I look among 11 crystals of space group R3m for one with a band gap of 2.68 eV, within 0.10 eV. Each candidate is calculated separately with LDA in SIESTA 5.4.2. The crystal structures come from an earlier relaxation with HSE06.

The following table gives the known mean atomic mass of every candidate.

| candidate | mean atomic mass (u) |
|---|---|
| SnPb4TeSe4 | 139 |
| Sc2ZnO4 | 31 |
| Al4HgAs4Se | 69 |
| ZnInAsTe | 96 |
| ZnHgS2 | 83 |
| NbAg3Te3Se | 110 |
| MgZnSe2 | 62 |
| MgSc2O4 | 25 |
| Al4CoAs4Se | 55 |
| CaAl4As4Se | 53 |
| ZnAl4As4Se | 55 |

In earlier results for crystals of space group R3m, the mean atomic mass and the band gap mostly move in opposite directions: a higher mean atomic mass usually means a smaller band gap. I let this guide the search. Starting with ZnHgS2, I find 0.40 eV. Since the value is too low, I move to MgSc2O4, whose mean atomic mass is lower at 25 u. The result is 2.79 eV. By a straight line through the two latest results, the target should lie at a mean atomic mass near 28 u. The remaining crystal closest to this is Sc2ZnO4 (31 u). Its result is 2.69 eV. It matches the target of 2.68 eV within the tolerance, so this is the crystal I was looking for.